This page records a search among 11 crystals of space group R3 that contain oxygen for a lattice parameter a of 5.5121 Å, with a tolerance of 0.0200 Å. Each candidate is calculated in turn with PET-MAD-S 1.6 in UPET 0.3.1.

The following table lists the candidates together with their mean atomic mass, known beforehand.

| candidate | mean atomic mass (u) |
|---|---|
| Ti2AlCuO6 | 28.23 |
| NaLiVBiO6 | 38.58 |
| Li2TaVO6 | 34.18 |
| YGaIn2O6 | 48.43 |
| AlGa2InO6 | 37.72 |
| Li2ZrWO6 | 38.49 |
| GaIn2BiO6 | 60.43 |
| Ti2FeRuO6 | 34.86 |
| Mg2TiSnO6 | 31.12 |
| MgCdSiGeO6 | 33.34 |
| Mg2TiSiO6 | 22.06 |

Previous results for crystals of space group R3 that contain oxygen point to a trend: a higher mean atomic mass mostly comes with a larger lattice parameter a. The search follows this trend.

A first calculation, for Mg2TiSnO6, yields a lattice parameter a of 5.1642 Å.

The value falls short of the target, which points to a higher mean atomic mass. The next candidate is YGaIn2O6, with 48.43 u, giving 5.4345 Å.

This is below the target, so we move to a crystal with a higher mean atomic mass, namely GaIn2BiO6 (60.43 u), which gives 5.5068 Å.

This crystal is the one sought, which ends the search after three runs.